**A crystal with a set c-axis lattice thermal conductivity at 300 K among crystals of space group I-42d**

Candidates: 9 crystals of space group I-42d. Wanted: a c-axis lattice thermal conductivity at 300 K of 6.00 W/(m K), tolerance 0.40 W/(m K). The c-axis lattice thermal conductivity at 300 K is computed candidate by candidate with PET-OMAD-S in UPET. The following table gives the transverse speed of sound of each candidate. All values come from earlier calculations.

| candidate | transverse speed of sound (km/s) |
|---|---|
| SiS2 | 2.523 |
| In2AsP | 2.345 |
| AgGaS2 | 2.062 |
| InCuSe2 | 1.857 |
| GeO2 | 2.362 |
| SiO2 | 3.670 |
| SiSe2 | 1.923 |
| In2BiAs | 1.660 |
| MgCdO2 | 2.464 |

Guide for this search: among crystals of space group I-42d, those with a higher transverse speed of sound mostly have a higher c-axis lattice thermal conductivity at 300 K. This comes from earlier results. In2BiAs is calculated first. It gives 3.07 W/(m K). That is too low. Next comes a crystal with a higher transverse speed of sound: InCuSe2, at 1.857 km/s. It gives 5.77 W/(m K). This is the crystal the search was for. The search ends.